For FeCo3 (Pmm2), the biaxial strain in the (001) plane is varied until the in-plane stress comes to 3.20 GPa within 0.30 GPa. Method: PBEsol, program: VASP. The available settings are limited to -1, -0.5, +0.5 and +1 %.

The first run is made at -0.5 %. Result: -1.68 GPa. Result so far: too low. It is known that more stretching needs more tensile stress. Accordingly, +0.5 % was run next and gave 1.60 GPa. By a straight line through the two latest results, the target lies at about +0.99 %. The run at +1 %, nearest to it, gives 3.07 GPa. The result lies within the tolerance of the target, so the search was ended after three runs.

The runs described above are tabulated below in order of execution.

```
strain (%)  in-plane stress (GPa)
-0.5                        -1.68
0.5                          1.60
1                            3.07
```